We ask at which strain along [001] under uniaxial stress the volume per atom of ScAl2InN4 (I-4) reaches 12.52 Å³, within 0.01 Å³. We answer this with PBEsol calculations in VASP 6.6.1. Calculations are available only at -2.4, -1.2, 0, +1.2 and +2.4 %.

The initial setting is -1.2 %. It yields 12.42 Å³. The current result is too low. It is known that stretching a crystal usually gives it more volume. This points to +1.2 %, which yields 12.49 Å³. The last two runs define a straight line. This line meets the target at about +2.2 %. We use +2.4 %, the nearest available setting, and obtain 12.53 Å³. At +2.4 %, we obtain 12.53 Å³. This satisfies the target of 12.52 Å³.